Which of 16 crystals of four elements reaches a volume per atom of 10.1 Å³, within 0.5 Å³? To answer this, the volume per atom is computed with PBEsol in Quantum ESPRESSO for one candidate at a time. Already known for every candidate, the mean atomic mass is given in the following table.

| candidate | structure | mean atomic mass (u) |
|---|---|---|
| BaCa2BiN | P4/mmm | 88.1 |
| Al9CuAgIr | P4mm | 50.5 |
| Ga3Sb3As4P2 | Cm | 78.0 |
| Hf2SiGeO8 | P3m1 | 48.8 |
| LiMgPdSn | F-43m | 64.1 |
| Y2TaNbO8 | P1 | 48.3 |
| Cs2CuSbF6 | P4/mmm | 56.5 |
| Li2IrOsO6 | R3 | 49.2 |
| CoRuSiGe | P2_1 | 65.2 |
| NaTl2RhF6 | Fm-3m | 64.9 |
| AlBPN | Cm | 20.7 |
| CaYPS | P4/mmm | 48.0 |
| NiPd2PtSi4 | Pm | 72.4 |
| HfTi4CN4 | R3m | 43.8 |
| Ba2MnFeO6 | P4/mmm | 48.1 |
| La4SeSO4 | P2/m | 73.1 |

Since, among crystals of four elements, the volume per atom has mostly been larger where the mean atomic mass is higher, the workflow takes this into account when choosing the next candidate.

The first calculation, for BaCa2BiN, yields 26.6 Å³.

This is too high, so the next candidate should have a lower mean atomic mass. The choice is HfTi4CN4, whose mean atomic mass is 43.8 u, and it gives 9.9 Å³.

This crystal is therefore the one the search was looking for, and the search ends after two runs.